We seek the biaxial strain in the (10-10) plane that brings the density of NaZr2BiO6 (R3) to 6.283 g/cm³. The tolerance is 0.020 g/cm³. Calculations use r2SCAN in the unnamed plane-wave code. Calculations are available only at -2, -1, 0, +1 and +2 %.

The first run, at 0 %, gives 6.205 g/cm³.

The current result is too low. It is known that stretching a crystal usually lowers its density. The search therefore moves to -2 %, which gives 6.367 g/cm³.

A linear estimate from the last two runs gives about -1.0 %. We run at -1 %, the closest setting, and obtain 6.285 g/cm³.

It matches the target of 6.283 g/cm³ within the tolerance. No further runs are needed.